Tuning the ionisation energy of Si2GeSn (R3m) by thickness of a hydrogen-capped film with (11-20) faces

For Si2GeSn (R3m), the aim is an ionisation energy of 4.725 eV within 0.030 eV, reached by varying the thickness of a hydrogen-capped film with (11-20) faces. The runs use PBEsol in the unnamed code. Runs can be carried out at 4.1, 6.1, 8.1 and 10.2 Å, and at no other setting.

A first calculation at 8.1 Å yields 4.557 eV.

To learn which way to move from a value below the target, a second calculation is carried out at 6.1 Å. It gives 4.724 eV. This satisfies the tolerance, which concludes the search.